Calculations with r2SCAN in VASP 6.6.1 are used to find the strain along [1-100] under uniaxial stress at which the volume per atom of MoN (WC type) equals 10.05 Å³ within 0.01 Å³. The choice is limited to -2, -1, 0, +1 and +2 %, since calculations are possible at these settings and at no others.

A first run at +2 % yields 10.23 Å³. It is known that stretching a crystal usually gives it more volume. Because the current value is too high, the next run used +1 % and obtained 10.17 Å³. Drawing a straight line through the last two results puts the target near -1.0 %. The run at -1 %, the nearest setting, gives 10.06 Å³. That result is within the tolerance, and the search stops after three runs.

Taken together, the runs form the sequence shown in the table below, from first to last.

```
strain (%)  volume per atom (Å³)
2                          10.23
1                          10.17
-1                         10.06
```